### Finding the share of Mo replaced by W that gives AlMo3 (Immm) a chosen density of states near the Fermi level

The aim is to find the share of Mo replaced by W that brings the density of states near the Fermi level of AlMo3 (Immm) to 0.71 states/eV per atom, to within 0.01 states/eV per atom. Calculations use PBE in VASP. Runs can only be done at 0, 33.3, 66.7 and 100 %.

The first run, at 66.7 %, gives 0.64 states/eV per atom.

Too low so far. To find the right direction, a second run at 100 % is made, giving 0.62 states/eV per atom.

The result moved away from the target. Going the other way, 0 % gives 0.73 states/eV per atom.

From a straight line through the two latest results, the target should lie near 18 %. The closest setting, 33.3 %, gives 0.71 states/eV per atom.

With 0.71 states/eV per atom at 33.3 %, the target of 0.71 states/eV per atom is met after four runs.